## Matching a wanted minimum direct gap within crystals that contain aluminium

I looked for a crystal among 12 crystals that contain aluminium whose minimum direct gap is 3.390 eV to within 0.100 eV, computing one at a time with PBE in GPAW 26.7.0. Relaxation was done separately, with PBEsol. The mean atomic mass is already known for each candidate:

```json
[
  {"candidate": "AlGa3P4", "structure": "I-42m", "mean atomic mass (u)": 45.0},
  {"candidate": "AlGa2As2P", "structure": "Pm", "mean atomic mass (u)": 57.9},
  {"candidate": "Zr2AlTlO6", "structure": "Amm2", "mean atomic mass (u)": 51.0},
  {"candidate": "ScAlP2", "structure": "P-4m2", "mean atomic mass (u)": 33.5},
  {"candidate": "Sc2AlAs2P", "structure": "P-6m2", "mean atomic mass (u)": 49.6},
  {"candidate": "AlIn3N4", "structure": "Cm", "mean atomic mass (u)": 53.4},
  {"candidate": "AlInCu2O4", "structure": "P-3m1", "mean atomic mass (u)": 41.6},
  {"candidate": "ScAl2GaN4", "structure": "P-42m", "mean atomic mass (u)": 28.1},
  {"candidate": "AlGa4InN6", "structure": "Cm", "mean atomic mass (u)": 42.1},
  {"candidate": "La2YAl3O9", "structure": "Cmmm", "mean atomic mass (u)": 39.4},
  {"candidate": "ScAl3Cd2O8", "structure": "R-3m", "mean atomic mass (u)": 34.2},
  {"candidate": "AlGaSbP", "structure": "P3m1", "mean atomic mass (u)": 62.4}
]
```

Going by past results for crystals that contain aluminium, those with a higher mean atomic mass mostly show a smaller minimum direct gap, and the candidate is chosen accordingly.

First candidate AlGa4InN6, result 1.500 eV. Too low. A lower mean atomic mass should help, so the next candidate is ScAl2GaN4, with a mean atomic mass of 28.1 u. It gives 3.432 eV. This crystal fits, so the search stops.